This search targets a minimum direct gap of 6.13 eV (within 0.01 eV) for ZrHfO4 (P-3m1) by varying the shear strain between [1-100] and [11-20]. All runs use HSE06@PBE in GPAW. For the crystal structures, I relied on a prior relaxation performed with PBE+D3(BJ). Only the settings 0, +2.25, +4.5 and +6.75 % could be computed, so the answer has to be chosen from among them.

I start at +4.5 % and obtain 6.19 eV.

The value so far exceeds the target. To find the right direction, I make a second run at +6.75 % and find 6.13 eV.

The result agrees with 6.13 eV within the tolerance, which concluded the search. In total I made two runs.